The task is to find the share of Ti replaced by Si that brings the mean nearest-neighbour distance of TiO2 (P4_2/mnm) to 1.791 Å, within 0.002 Å. Each run uses PBEsol in Quantum ESPRESSO 7.5. Only the settings 0, 25, 50, 75 and 100 % are available for this search.

The first run, at 0 %, gives 1.943 Å. The first result, from a setting at the end of the range, lies above the target. The remaining settings all lie on one side, and the search picks 25 % from them. This run returns 1.854 Å. A linear estimate from the last two runs puts the target near 43 %. The run at 50 %, the closest setting available, gives 1.791 Å. This meets the target of 1.791 Å within the tolerance, so no further run follows.